The aim is to find the biaxial strain in the (001) plane at which the volume per atom of CdSb (Pbca) reaches 28.896 Å³, within 0.040 Å³. Calculations with MACE-MPA-0+D3(BJ) in MACE are used to answer this. At settings other than -1.5, -0.75, 0, +0.75 and +1.5 %, no runs could be done.

At 0 %, the first calculation gives 28.784 Å³. Up to this point the value was too low. It is known that stretching a crystal usually gives it more volume, so the search moved to +1.5 % and obtained 29.201 Å³. A straight line through the last two runs reaches the target at about +0.40 %. The nearest available setting is +0.75 %, which gives 28.991 Å³. The search ended without a match. Between the adjacent settings 0 % and +0.75 % the result passes 28.896 Å³, but neither setting is within the tolerance. The best is +0.75 %, with 28.991 Å³, and a straight line between the two points reaches the target at about +0.41 %.